Search for the biaxial strain in the (001) plane that gives Hf2WMoO10 (Pm) the wanted volume per atom

Using VASP 6.6.1 with r2SCAN, a series of runs for Hf2WMoO10 (Pm) was made to locate the biaxial strain in the (001) plane that gives a volume per atom of 13.014 Å³ to within 0.010 Å³. At -0.5, 0, +0.5 and +1 %, and at no other setting, runs could be performed.

Starting at 0 %, the calculation yields 12.840 Å³. Because stretching a crystal usually gives it more volume, a result that is too low points to +0.5 % as the next setting. That run gives 12.929 Å³. Next, +1 % is chosen as the available setting nearest to +0.98 %, where a straight line through the last two results meets the target. It gives 13.020 Å³. This lies within the tolerance, so the search ends here.